# Search among films that contain tin for a target surface energy

Calculations with PBE in VASP were made, one candidate at a time, to find which of 11 films that contain tin had a surface energy of 0.630 J/m² within 0.060 J/m². Values of the mean nearest-neighbour distance from earlier calculations are given below for all candidates.

```
candidate      crystal structure    film  mean nearest-neighbour distance (Å)
GeSnO4(010)               Pmn2_1   9.3 Å                               1.9409
CuAuSn(001)               I4/mmm  19.2 Å                               2.7434
MgSnN2(11-20)               P3m1   3.5 Å                               1.9694
BaSn(001)                   Cmcm   9.4 Å                               3.3119
HfNiSn(110)         half-Heusler   4.3 Å                               2.4949
SnO2(001)                 rutile   6.5 Å                               2.0089
SnTeS(001)                 F-43m  11.3 Å                               2.6950
Li5Sn2(0001)                R-3m   6.6 Å                               2.7169
ZnSnN2(11-20)                R3m   3.4 Å                               1.9448
Cu3Sn(0001)             P6_3/mmc   8.6 Å                               2.6418
Cs2SnI6(111)               Fm-3m  13.9 Å                               3.1785
```

Earlier results for films that contain tin showed that those with a larger mean nearest-neighbour distance mostly had a lower surface energy. This guided the choice of candidates.

The calculation for BaSn(001), taken first, gave 0.510 J/m².

Since the value fell short of the target, Cs2SnI6(111), with its smaller mean nearest-neighbour distance of 3.1785 Å, was taken next, giving 0.040 J/m².

Against the rule of thumb, Cs2SnI6(111) took the result further from the target. The mean nearest-neighbour distance was clearly not the only factor, and the search continued. Since the value fell short of the target, Cu3Sn(0001), with its smaller mean nearest-neighbour distance of 2.6418 Å, was taken next, giving 0.873 J/m².

A linear estimate from the last two results pointed to a mean nearest-neighbour distance of about 2.7984 Å. The nearest remaining candidate was CuAuSn(001) (2.7434 Å), which gave 0.609 J/m².

That result was within the tolerance, and the search among the crystals ended with this one.